### Searching among crystals of space group P2_1/c for a chosen mean nearest-neighbour distance

Task: among 8 crystals of space group P2_1/c, locate one whose mean nearest-neighbour distance lies within 0.020 Å of 2.146 Å. Each candidate gets its own PBE+D3(BJ) calculation in SIESTA.

Each candidate comes with a known mean atomic mass, as follows:

```
candidate  mean atomic mass (u)
Na2CuF4                    26.5
K2CuF4                     31.1
Mg3P2O8                    20.2
Li2SO4                     15.7
SiS2                       30.7
SiP2O7                     20.2
Mg3As2O8                   27.0
Li2CuF4                    21.9
```

The choice follows a trend from earlier results: in crystals of space group P2_1/c, the mean atomic mass and mean nearest-neighbour distance mostly rise together, so a higher mean atomic mass points to a larger mean nearest-neighbour distance.

First candidate: Li2SO4. Its mean nearest-neighbour distance comes out at 1.627 Å.

Since the value is too low, we try Mg3As2O8, which has a higher mean atomic mass (27.0 u). Result: 1.798 Å.

Below target, so a higher mean atomic mass is next: K2CuF4 (31.1 u) gives 2.127 Å.

That settles it. This crystal is the one sought, found after three runs.